### Finding the biaxial strain in the (11-20) plane that gives Al2AsP (R3m) the wanted minimum direct gap

At which biaxial strain in the (11-20) plane does the minimum direct gap of Al2AsP (R3m) come to 2.868 eV, within 0.006 eV? Calculations with mBJ in VASP 6.6.1 answer this. Before these calculations, the structures had been relaxed with another method, PBEsol. You may choose from 0, +0.5, +1 and +1.5 %, and no other settings are possible.

The search begins at +0.5 %, which gives 2.828 eV.

The value is too low. One run alone does not tell the direction, so we try +1.5 % next and get 2.746 eV.

Drawing a straight line through the last two results gives an estimate of about +0.01 %. We run at 0 %, the nearest available setting, and get 2.870 eV.

This result lies within the tolerance, and the search ends here.

The table below lists every run described above, in the order in which they were made.

```
strain (%)  minimum direct gap (eV)
0.5                           2.828
1.5                           2.746
0                             2.870
```